Which biaxial strain in its plane gives CdH2O2 (single layer) the electron affinity we want

The question is at which biaxial strain in its plane the electron affinity of CdH2O2 (single layer) reaches 2.137 eV, within 0.010 eV. I answered it with PBEsol calculations in GPAW. The settings available to me are -2, -1, 0, +1 and +2 %, and nothing in between.

At 0 %, the first result is 2.062 eV.

The value is below the target. With a single run the direction is unclear, so I tried +1 %. That gives 2.106 eV.

A straight line through the last two runs reaches the target at about +1.7 %. The nearest available setting is +2 %, which gives 2.154 eV.

The target of 2.137 eV lies between the results for +1 % and +2 %. These two are neighbouring settings. Neither result is within the tolerance. The closer one is +2 %, with 2.154 eV. A straight line between the two results would reach the target at about +1.6 %.